Which biaxial strain in the (0001) plane gives Ga5Co2Ru3 (R-3m) a volume per atom of 12.960 Å³, to within 0.040 Å³? This is determined by calculations with PBE in Quantum ESPRESSO. Runs are possible at -1.5, 0, +1.5 and +3 % only.

The search begins at 0 %, which gives 13.170 Å³.

The current value is too high. Since stretching a crystal usually gives it more volume, the next run uses -1.5 %, which gives 12.964 Å³.

The target of 12.960 Å³ is reached at -1.5 %, with 12.964 Å³, after two runs.